Which of 13 crystals of space group Fm-3m that contain carbon has a density of 6.8 g/cm³, within 0.2 g/cm³? We calculate the density one candidate at a time with PBE in the unnamed code. For guidance, the known mean atomic mass of every candidate is listed here.

<table>
<tr><th>candidate</th><th>mean atomic mass (u)</th></tr>
<tr><td>C</td><td>12.0</td></tr>
<tr><td>K2ZnCdC6N6</td><td>25.8</td></tr>
<tr><td>Mg2AlCoC6N6</td><td>18.2</td></tr>
<tr><td>Rb2MgGaC6N6</td><td>26.3</td></tr>
<tr><td>Ba2MgAlC6N6</td><td>30.1</td></tr>
<tr><td>Rb2ZnPdC6N6</td><td>31.2</td></tr>
<tr><td>Cs2ScRuC6N6</td><td>35.5</td></tr>
<tr><td>OsC6</td><td>37.5</td></tr>
<tr><td>Al3C</td><td>23.2</td></tr>
<tr><td>MgGaTl2C6N6</td><td>41.2</td></tr>
<tr><td>Ga3C</td><td>55.3</td></tr>
<tr><td>K2YZnC6N6</td><td>24.3</td></tr>
<tr><td>Sn3C</td><td>92.0</td></tr>
</table>

For crystals of space group Fm-3m that contain carbon, earlier results mostly pair a higher mean atomic mass with a higher density. Candidates are picked with this in mind.

A first run on K2YZnC6N6 yields 1.7 g/cm³.

The value lies below the target. Next is Sn3C, whose mean atomic mass of 92.0 u is higher, and it gives 6.9 g/cm³.

Here the search ends, since this is the crystal that was looked for.